Which of 11 sulfur-doped crystals has a substitution energy of 2.539 eV, within 0.200 eV? The substitution energy is calculated for one candidate at a time with r2SCAN in the unnamed code. Earlier calculations give the distance to the site's neighbours of each candidate:

```
candidate,crystal structure,defect,mean distance to neighbours (Å)
In2Ge2O7,Fd-3m,"S-doped, cell of 44 atoms",2.241
In7Sb2As5,C2/m,"S-doped, cell of 28 atoms",2.842
RuO3,P6_322,"S-doped, cell of 24 atoms",1.960
Ti2AlC,P6_3/mmc,"S-doped, cell of 32 atoms",2.265
Hf3NbC4,R-3m,"S-doped, cell of 32 atoms",2.467
Si3Ge3N8,P-6,"S-doped, cell of 42 atoms",2.245
LuVO4,I4_1/amd,"S-doped, cell of 36 atoms",2.049
CdSe,rock salt,"S-doped, cell of 54 atoms",2.778
SiSn,Pmma,"S-doped, cell of 32 atoms",2.727
TaNbN2,Imm2,"S-doped, cell of 32 atoms",2.336
BaGeB2O6,R-3,"S-doped, cell of 40 atoms",1.822
```

Among sulfur-doped crystals, a larger distance to the site's neighbours has mostly gone with a lower substitution energy in earlier results, and the search uses this.

For S-doped CdSe, the first candidate, the calculated substitution energy is −0.115 eV. This is too low, so the next candidate has a smaller distance to the site's neighbours: S-doped TaNbN2, at 2.336 Å. It gives 2.617 eV. This crystal is the one that was looked for, so the search ends after two runs.